### Targeting a given transverse speed of sound within crystals of space group P4/mmm

The search covers 10 crystals of space group P4/mmm, looking for a transverse speed of sound of 4.7 km/s with a tolerance of 0.1 km/s. Each candidate is calculated separately with PET-OMAD-S in UPET. The following table collects the mean nearest-neighbour distance of each candidate from earlier calculations.

```
candidate   mean nearest-neighbour distance (Å)
Na2Li4HgPb                                2.973
ZrTiTaAl5                                 2.819
Ti2TaNbRu4                                2.679
MgZnCu6                                   2.554
ZrTiN2                                    2.197
Al2NiCu                                   2.499
RuOsSi2                                   2.531
Al2RhIr                                   2.581
InAg6Sn                                   2.933
Al2Mo                                     2.643
```

Within crystals of space group P4/mmm, those with a larger mean nearest-neighbour distance have mostly shown a lower transverse speed of sound in earlier results, and the selection follows this rule. Calculation starts with Al2NiCu, whose transverse speed of sound comes out at 2.8 km/s. A value that is too low calls for a smaller mean nearest-neighbour distance, so ZrTiN2, whose mean nearest-neighbour distance is 2.197 Å, is calculated next, giving 4.7 km/s. This is the crystal that matches 4.7 km/s, found after two runs.